# Finding the biaxial strain in the (001) plane that gives AlGaSbAs (Pmm2) the wanted mean nearest-neighbour distance

Our goal here: a mean nearest-neighbour distance of 2.5199 Å for AlGaSbAs (Pmm2), within 0.0010 Å, by choosing the right biaxial strain in the (001) plane. All runs are done with PBEsol in SIESTA 5.4.2. You can pick from -2.4, -1.6, -0.8 and 0 %, and no other settings are possible for the runs.

Starting at 0 %, we obtain 2.5422 Å. A value that is too high has to be corrected, and because stretching a crystal usually moves its atoms apart, the correction means going to -0.8 %. That run gives 2.5346 Å. Drawing a straight line through the last two results, the target lies near -2.35 %. The nearest available setting, -2.4 %, gives 2.5196 Å. This is within the tolerance of the target, so the search stops here.